Among 16 crystals of space group P3m1, a crystal is sought whose effective electron mass equals 0.157 mₑ, within 0.010 mₑ. Each candidate is calculated in turn with PBE in VASP. Earlier calculations give the minimum direct gap of each candidate, as listed below.

| candidate | minimum direct gap (eV) |
|---|---|
| AlCuNCl | 2.0 |
| Sr3SnSe | 0.6 |
| MgZn2GeO4 | 1.4 |
| Al2Ga3BN6 | 2.6 |
| ZnCd2HgS4 | 0.6 |
| Al5GaN6 | 3.3 |
| Zn4TeSe2S | 0.4 |
| ScBiO3 | 1.3 |
| Zn5CdSe3S3 | 1.1 |
| In2Ag4BrCl5 | 1.5 |
| Al2InP3 | 1.8 |
| Mg5PbTe5Se | 1.7 |
| Ga5InAs3P3 | 0.5 |
| CaZn2HgS4 | 1.0 |
| Cd2HgS3 | 0.4 |
| YGaBN3 | 1.3 |

Earlier results for crystals of space group P3m1 show that those with a larger minimum direct gap mostly have a larger effective electron mass, and this guides the choice.

For the first candidate, MgZn2GeO4, the effective electron mass comes out as 0.311 mₑ. This is too high, so a crystal with a smaller minimum direct gap comes next: ZnCd2HgS4, whose minimum direct gap is 0.6 eV. It gives 0.092 mₑ. A straight line through the last two results places the target at a minimum direct gap of about 0.8 eV. Of the remaining candidates, CaZn2HgS4 comes closest (1.0 eV), and it gives 0.164 mₑ. That crystal meets the target of 0.157 mₑ, and the search stops here.